This search goes through 12 crystals of space group I4/mmm to find an elastic constant C11 of 85 GPa, within 10 GPa. One candidate is calculated at a time, using PBE in VASP 6.6.1.

The mean nearest-neighbour distance of each candidate is known from earlier calculations:

| candidate | mean nearest-neighbour distance (Å) |
|---|---|
| BaCu2Se2 | 2.70 |
| Ni2RuSi6 | 2.37 |
| CsK3I2Br2 | 3.48 |
| Ba2PbO4 | 2.31 |
| Al3Mo | 2.69 |
| Fe2Ni | 2.49 |
| BaAg2Se2 | 2.92 |
| NbRe2 | 2.75 |
| NbMo2 | 2.76 |
| TaAl3 | 2.73 |
| Na4BrCl3 | 2.85 |
| K5Sr2P3 | 3.32 |

For crystals of space group I4/mmm, earlier results show that the elastic constant C11 is mostly lower where the mean nearest-neighbour distance is larger. This helps in choosing which candidate to try.

TaAl3 is calculated first. The result is 249 GPa.

That is too high, so the next candidate has a larger mean nearest-neighbour distance: K5Sr2P3, with 3.32 Å. It gives 36 GPa.

That is too low, so the next candidate has a smaller mean nearest-neighbour distance: BaAg2Se2, with 2.92 Å. It gives 84 GPa.

That settles it: this is the crystal that was looked for.